Target: transverse speed of sound of 2.447 km/s (tolerance 0.060 km/s). Candidates: 14 crystals that contain cadmium. Method: PET-MAD-S 1.6, UPET 0.3.1, one candidate per run.

Table: mean nearest-neighbour distance per candidate, from earlier calculations.

```
candidate        structure  mean nearest-neighbour distance (Å)
Cd2Ge2AsP3              C2                               2.4072
ZnCd2Se3             I-4m2                               2.5621
VCdBiO6                P-1                               1.8877
HfZnCdPd              Pmmm                               2.8192
ZnCdSnPbAs4            I-4                               2.5446
Zn3Cd3Te4Se2            Pm                               2.6099
CdPd2          cubic Laves                               2.7815
MgCd4Te5               R3m                               2.8229
CdAu4                 R-3m                               2.9056
MgZn2CdSe2S2         P-42m                               2.4329
Zn2CdHgS4               Cm                               2.3861
CdSiBi2               P3m1                               2.7346
CdSb4               P2_1/c                               2.8576
ZnCd2HgTe2Se2           Pm                               2.6164
```

For crystals that contain cadmium, earlier results indicate that the transverse speed of sound is mostly lower where the mean nearest-neighbour distance is larger. Candidates are selected accordingly. Candidate 1: CdAu4, result 0.933 km/s. Too low. Next candidate with a smaller mean nearest-neighbour distance: VCdBiO6 (1.8877 Å), result 2.459 km/s. The result matches 2.447 km/s, so this crystal is the one sought. The search ends after two runs.